Determination of the thickness of a film with (100) faces at which ZnHgSe2 (Pna2_1) attains a target minimum direct gap

The aim was to find the thickness of a film with (100) faces for which the minimum direct gap of ZnHgSe2 (Pna2_1) equals 1.67 eV to within 0.04 eV. To this end, BLYP+D3 calculations were run with SIESTA. All structures had been relaxed previously, using HSE06. The accessible settings are restricted to 3.6, 7.2, 10.7 and 14.3 Å, and no runs are possible at any other value.

At 14.3 Å, a value of 0.88 eV was obtained in the first run.
A value below the target was obtained in the first run, which used a setting at one end of the range. The search is therefore continued on the one remaining side, with 10.7 Å. The result is 1.05 eV.
The target was approached but not reached. The setting was therefore advanced to 7.2 Å, which gave 1.30 eV.
The direction of the last step was correct, but a larger change was required. At 3.6 Å, 1.69 eV was obtained.
The tolerance is met, and the search is concluded with four runs in total.